Among 14 films with (11-20) faces, we look for an electron affinity of 3.96 eV within 0.07 eV, computing each candidate with PBEsol in VASP 6.6.1.

Before the search starts, we list the band gap of each candidate from earlier calculations.

```
candidate           crystal structure                    film  band gap (eV)
MnCdTeSe(11-20)                   R3m                   4.4 Å          0.559
MgHgTe2(11-20)                    R3m                   9.2 Å          1.299
GaInSb2(11-20)                      –  9 Å, Sb at the surface          0.905
GaInSbAs(11-20)                   R3m                  10.8 Å          0.537
Al2AsP(11-20)                     R3m                   7.9 Å          1.157
Ga2Te3(11-20)                    R-3m                   8.1 Å          0.741
AlAgTe2(11-20)                   P3m1                   6.6 Å          0.511
Al2In3As3P2(11-20)                R3m                   4.1 Å          1.738
LiCrPBr(11-20)                   P3m1                   7.0 Å          0.170
Cd2SeS(11-20)                    R-3m                   3.9 Å          0.951
Sn2PbSe3(11-20)                 P-3m1                   8.5 Å          0.688
NaLiCl2(11-20)                   R-3m                   7.5 Å          4.791
ZrSiC2(11-20)                  P6_3mc                   8.2 Å          0.892
AlGa2Sb2P(11-20)                 P3m1                   4.2 Å          1.404
```

Among films with (11-20) faces, a larger band gap has mostly gone together with a smaller electron affinity in earlier results, and the search makes use of this. We start with Ga2Te3(11-20). The calculation gives 4.50 eV. To lower the result, we pick AlGa2Sb2P(11-20), whose band gap is larger at 1.404 eV. The calculation gives 3.81 eV. A straight line through the two latest results points to a band gap near 1.260 eV. Of the candidates left, MgHgTe2(11-20) (1.299 eV) fits best. It gives 4.09 eV. We end the search after three runs with no crystal found. Applied to the values obtained, the rule that guides the search requires a band gap between 1.299 eV and 1.404 eV. All untried candidates lie outside this window. The closest value is MgHgTe2(11-20)'s, 4.09 eV.